Pressure needed for a given mean nearest-neighbour distance in CsPbI3 (cubic perovskite)

Target: a mean nearest-neighbour distance of 3.17 Å ± 0.01 Å for CsPbI3 (cubic perovskite). Setting varied: pressure. Method: LDA, run in Quantum ESPRESSO. The accessible settings are limited to 0, 1, 2 and 4 GPa.

At 0 GPa the first run gives 3.33 Å. 1 GPa is chosen next, because the value is too high and pressure usually brings the atoms closer together. It gives 3.28 Å. A straight line through the last two runs reaches the target at about 3.2 GPa. The nearest available setting is 4 GPa, which gives 3.18 Å. The result is close enough to 3.17 Å, and the search is complete after three runs.